## A search among crystals that contain bismuth for a chosen minimum direct gap

Which of 9 crystals that contain bismuth has a minimum direct gap of 0.204 eV, within 0.050 eV? We calculate the minimum direct gap with PBEsol+D3 in GPAW, one candidate at a time. The table below gives the volume per atom for each candidate, taken from earlier calculations.

| candidate | volume per atom (Å³) |
|---|---|
| InBiTeSe2 (R3m) | 26.98 |
| CsNa2Bi (Heusler) | 32.69 |
| InBiS3 (R3c) | 23.81 |
| Li3Bi (P6_3/mmc) | 19.84 |
| BiSbTeSe2 (R3m) | 27.80 |
| GaBiS3 (R3c) | 21.43 |
| BiAsTeSe2 (R3m) | 25.64 |
| Bi2S3 (R-3m) | 24.50 |
| AlBiS3 (R3c) | 20.59 |

The choice is guided by earlier results for crystals that contain bismuth, in which a larger volume per atom mostly goes with a smaller minimum direct gap.

The search begins with AlBiS3, for which the minimum direct gap is 1.773 eV. Since the result is above the target, the next candidate should have a larger volume per atom. We choose CsNa2Bi (32.69 Å³), which gives 0.214 eV. That is within the tolerance, so the search ends with this crystal.